### Looking through crystals that contain beryllium for a given minimum optical phonon frequency

Which of 11 crystals that contain beryllium has a minimum optical phonon frequency of 28 cm⁻¹, within 4 cm⁻¹? We calculate the minimum optical phonon frequency for one candidate at a time with PET-OMat-S in UPET. Earlier calculations provide the bulk modulus of every candidate. We collect them in the following table.

```
candidate	structure	bulk modulus (GPa)
Zn3BeS4	P-43m	74.11
BeMoO4	F-43m	78.16
CaBe3O4	I-42m	140.55
Be3CdSe2S2	R3m	66.19
Be2CdHgS4	P3m1	63.26
Be2GaCo4Ge	R-3m	199.31
ZnBe6Ni	R-3m	130.10
K4BeSb2	R-3m	13.02
ZnBe3Se3S	R3m	72.44
Be3Cd3SeS5	Cm	63.76
Zn3BeSeS3	P3m1	68.07
```

To choose the next candidate, we rely on a trend seen in earlier results for crystals that contain beryllium: a higher bulk modulus mostly comes with a higher minimum optical phonon frequency. Starting with Zn3BeS4, we get 93 cm⁻¹. To bring the result down, we choose K4BeSb2, whose bulk modulus is lower at 13.02 GPa. The calculation gives 27 cm⁻¹. With this result inside the tolerance, the search has found its crystal after two runs.